### Volume per atom of NbW2Mo (Pmmm) as a function of biaxial strain in the (001) plane

This search determines the biaxial strain in the (001) plane that gives NbW2Mo (Pmmm) a volume per atom of 16.40 Å³ within 0.02 Å³. Each run is a PBE calculation in VASP. Only the following settings can be computed: -1.5, -1, -0.5 and 0 %.

The first run, at -1.5 %, gives 16.18 Å³. The next run uses -0.5 % and gives 16.36 Å³. It was chosen because the value so far is too low and stretching a crystal usually gives it more volume.

The previous step did not go far enough, so 0 % is tried next, with the result 16.45 Å³. The search ends without a setting inside the tolerance. Of the two neighbours -0.5 % and 0 %, which bracket 16.40 Å³, the closer result comes from -0.5 %, with 16.36 Å³. Interpolating linearly between them gives about -0.28 %.

For reference, all runs are tabulated below in the order of execution.

```
strain (%),volume per atom (Å³)
-1.5,16.18
-0.5,16.36
0,16.45
```